We have 8 crystals that contain tin and want one whose density is 5.462 g/cm³, give or take 0.060 g/cm³. The density is calculated with the unnamed plane-wave code at the PBE level, one crystal at a time. The table below lists the mean atomic mass of each candidate, which is already known.

```
candidate,structure,mean atomic mass (u)
PdSn2Se5,P4/mmm,92.3
Sn2Se,antifluorite,105.5
Mg2Sn,Fm-3m,55.8
Sn4S,Pm-3m,101.4
NbSn,R-3m,105.8
SnSe,wurtzite,98.8
SiSn2Se4,I4/mmm,83.1
ZnSnN2,P6/mmm,53.0
```

In earlier results for crystals that contain tin, the mean atomic mass and the density mostly rise together, with a higher mean atomic mass going with a higher density. This tells us which candidate to pick.

Our first calculation is for PdSn2Se5, and it gives 4.124 g/cm³. Since the value is too low, we look for a higher mean atomic mass. NbSn has 105.8 u, and its result is 8.621 g/cm³. A straight line through the last two results puts the target at a mean atomic mass of about 96.3 u. Of the crystals left, SnSe comes nearest, with 98.8 u, and it gives 4.710 g/cm³. A linear estimate from the last two results suggests a mean atomic mass of about 100.1 u. Among those left, Sn4S is nearest at 101.4 u. Its result is 5.445 g/cm³. That falls within the tolerance, so the search among the crystals is complete.